### The pressure at which B2AsN (P-4m2) reaches a target maximum zone-centre phonon frequency without LO shift

We determine the pressure at which B2AsN (P-4m2) has a maximum zone-centre phonon frequency without LO shift of 820 cm⁻¹. The tolerance is 2 cm⁻¹. Calculations use PET-OMat-S as implemented in UPET. Calculations are available only at 0, 2, 4 and 8 GPa.

The first run, at 0 GPa, gives 805 cm⁻¹. The opening run, at an extreme setting, returns too low a value. This leaves settings on one side only. With 2 GPa, the result is 812 cm⁻¹. We draw a straight line through the last two results. It reaches the target at about 4.3 GPa. At 4 GPa, the nearest option, we obtain 819 cm⁻¹. With this result inside the tolerance, the search stops.

The full sequence of runs is summarized below.

| pressure (GPa) | max. phonon at Γ, no LO shift (cm⁻¹) |
|---|---|
| 0 | 805 |
| 2 | 812 |
| 4 | 819 |